Our question concerns AlIn3As3P (Pm): for which pressure is its change in volume per atom equal to -4.68 %, within a tolerance of 0.30 %? We answer it by calculation, using CP2K with PBE. The available settings are limited to 1.5, 3, 4.5 and 6 GPa, and the answer must be sought among these.

Our starting point is 4.5 GPa, which gives -6.68 %. So far the result is too low. To find out which direction raises it, we try 6 GPa and obtain -8.45 %. A straight line through the last two results reaches the target at about 2.8 GPa. The nearest available setting is 3 GPa, which gives -4.72 %. This is within the tolerance of the target, so the search ends here after three runs.